Using MACE-MPA-0 in MACE 0.3.16, we calculate the maximum zone-centre phonon frequency without LO shift of 14 crystals of space group C2 one after the other until one of them comes within 40.00 cm⁻¹ of 790.82 cm⁻¹.

For each candidate, the mean nearest-neighbour distance from earlier calculations is listed here.

| candidate | mean nearest-neighbour distance (Å) |
|---|---|
| ScB3O6 | 1.447 |
| Ta3Si4Ge2 | 2.609 |
| Zr6HfGeO16 | 2.007 |
| Ge3Pb2C5 | 2.044 |
| Si2GeO6 | 1.645 |
| TaGaAs | 2.643 |
| AlGaCu2Te2Se2 | 2.500 |
| GaB6As | 1.819 |
| Si3SeO8 | 1.644 |
| Si2TeO3 | 1.794 |
| LaB3O6 | 1.481 |
| LaYNb2O8 | 1.989 |
| AuSbP2O7 | 1.676 |
| Mg2SiSnAs4 | 2.489 |

In crystals of space group C2, as earlier results show, the maximum zone-centre phonon frequency without LO shift mostly decreases as the mean nearest-neighbour distance becomes larger. This served as our guide in the search.

First we calculate Si2TeO3 and obtain 938.53 cm⁻¹. Too high, so we move to a larger mean nearest-neighbour distance. The candidate LaYNb2O8 has 1.989 Å and gives 766.61 cm⁻¹. This crystal therefore meets the requirement, which completes the search after two runs.